Target: a transverse speed of sound of 4.019 km/s within 0.100 km/s. Candidates: 11 crystals of space group P4/mmm. Calculations: PET-OMat-S, UPET, one at a time. The mean atomic mass of each candidate is already known:

```
candidate	mean atomic mass (u)
Al6AuSn	60
La3Al2FeO9	45
La2In8Co	114
PdPt	151
NiCu2Pt	95
Sr2VGaO6	39
Al2TeS	53
Ti2CoW	85
TiVCo4Sn2	71
Fe3Co2Pt	80
MnGa2	65
```

Trend for crystals of space group P4/mmm from earlier results: higher mean atomic mass, mostly lower transverse speed of sound. The candidates are chosen accordingly.

Run 1, Fe3Co2Pt: 2.634 km/s.

Since the last result is too low, the next candidate has a lower mean atomic mass: Sr2VGaO6, at 39 u, giving 4.051 km/s.

The result matches the target 4.019 km/s, so this is the crystal looked for. The search stops after two runs.